Choice of pressure for a target mean nearest-neighbour distance of SiC (zinc blende)

The aim is to find the pressure at which the mean nearest-neighbour distance of SiC (zinc blende) reaches 1.878 Å, within 0.002 Å. Calculations with PBEsol+D3(BJ) in GPAW are used. Calculations are available only at 0, 5, 10 and 15 GPa.

We start at 10 GPa and obtain 1.854 Å.
Because pressure usually brings the atoms closer together, a value that is too low points to the next setting, 5 GPa. It gives 1.866 Å.
A straight line through the last two runs reaches the target at about 0.0 GPa. The nearest available setting, 0 GPa, gives 1.879 Å.
With the target of 1.878 Å met within tolerance, no further run is needed. The search took three runs.